The task is to determine at which biaxial strain in the (0001) plane the density of Ti3CN2 (P-3m1) comes to 5.338 g/cm³ within 0.008 g/cm³. Each run is a GFN1-xTB calculation in tblite. The setting cannot be varied freely here, because results can be obtained at -0.8, 0, +0.8 and +1.6 % and at no other values.

A first calculation at -0.8 % yields 5.442 g/cm³.

At this stage the value is too high. It is known that stretching a crystal usually lowers its density, and so the setting +0.8 % should bring the value closer to the target. The run gives 5.340 g/cm³. The result is within the tolerance of the target, so we stop here, having made two runs.